**Looking through crystals of space group P-62m for a target value of elastic constant C44**

Using UPET with PET-OMAD-S, candidates among 12 crystals of space group P-62m are calculated one by one until one has an elastic constant C44 of 17.94 GPa, within 3.00 GPa. Each candidate already has a calculated mean nearest-neighbour distance. These are:

```
candidate,mean nearest-neighbour distance (Å)
Re3Bi2S3,2.4719
Mg4PBr5,2.5685
Re3P2S3,2.3607
Pd5Mo,2.7110
Re3Sb2S3,2.4667
SrAs,2.8447
Re3As2S3,2.4294
TiPt6Si2,2.4703
TaV5N6,2.0361
CaAgGe,2.8078
Mg4PI5,2.6726
BaCl2,3.1136
```

For crystals of space group P-62m, earlier results link a larger mean nearest-neighbour distance with a lower elastic constant C44 in most cases. Candidates are picked with this in mind. For Re3P2S3, taken first, the elastic constant C44 is 63.47 GPa. To bring the value down, Mg4PI5 is chosen (mean nearest-neighbour distance 2.6726 Å, larger). Result: 14.31 GPa. The result is below target. Next comes Mg4PBr5, whose mean nearest-neighbour distance is smaller at 2.5685 Å, and it gives 15.86 GPa. Match found. The search ends with this crystal.